Effect of pressure on the density of ZnS (P6_3mc)

We want the pressure at which ZnS (P6_3mc) has a density of 4.25 g/cm³, to within 0.01 g/cm³. The runs below use AM05 in VASP 6.6.1. Only the settings 0, 1.5, 3 and 4.5 GPa can be used here, so any value in between has to be judged from these runs.

A first calculation at 0 GPa returns 4.17 g/cm³.

At this point the result is too low. It is known that pressure raises the density. Following that, the next run uses 1.5 GPa, and the value there is 4.25 g/cm³. That meets the target within the tolerance, which ends the search after two runs.